At what biaxial strain in the (100) plane does the effective hole mass of SiGeO4 (P2_1) reach 2.558 mₑ within 0.001 mₑ? Runs with r2SCAN in GPAW settle this. Calculations are available only at -3, -2, -1 and 0 %, so the answer must be chosen from these settings.

Starting at 0 % gives 2.659 mₑ. The opening run, at the outermost setting, returned a value that is too high. The remaining candidates all lie on one side of it, so -1 % follows, with a result of 2.604 mₑ. The last two points, joined by a straight line, meet the target at roughly -1.8 %. The closest available setting is -2 %, with a result of 2.562 mₑ. A further step in the same direction, to -3 %, gives 2.556 mₑ, the last one having fallen short of the target. Neither -3 % nor -2 % reaches 2.558 mₑ within the tolerance, although their results enclose it and the two settings are neighbours. The better of them is -3 %, giving 2.556 mₑ. A straight line between their results meets the target at about -2.7 %.